Calculations with PBEsol+D3 in GPAW 26.7.0 were run on 12 crystals that contain indium, one at a time, to find one whose band gap reached 0.49 eV within 0.06 eV. Before these runs, the structures had been relaxed using r2SCAN. The table gives the known mean atomic mass of every candidate.

| candidate | mean atomic mass (u) |
|---|---|
| In2O3 (C2/m) | 56 |
| AlIn2B2Sb5 (C222_1) | 89 |
| AlGaIn4Sb6 (Cm) | 107 |
| AlGaIn4Bi4P2 (C222) | 121 |
| ZnInPTe (R3m) | 85 |
| GaInSb2 (P-4m2) | 107 |
| GaInO3 (R32) | 47 |
| In4SbAs2P (Pm) | 95 |
| GaInP2 (P3m1) | 62 |
| Be2InCuS4 (I-42m) | 41 |
| AlIn4Sb5 (Cm) | 110 |
| Al3InP4 (P-4m2) | 40 |

For crystals that contain indium, earlier results showed mean atomic mass and band gap moving in opposite directions: where the mean atomic mass was higher, the band gap was mostly smaller. The candidates were chosen accordingly.

The search began with In2O3. Result: 0.87 eV.

Above target, so the search went to GaInP2, whose mean atomic mass of 62 u is higher. Result: 0.60 eV.

Too high, so a crystal with a higher mean atomic mass was taken next: ZnInPTe (mean atomic mass 85 u). It gave 0.41 eV.

Stopped the search after three runs. The results and the search rule placed the mean atomic mass of the wanted crystal between 62 u and 85 u. No remaining candidate had a mean atomic mass in that range. The closest was ZnInPTe, with 0.41 eV.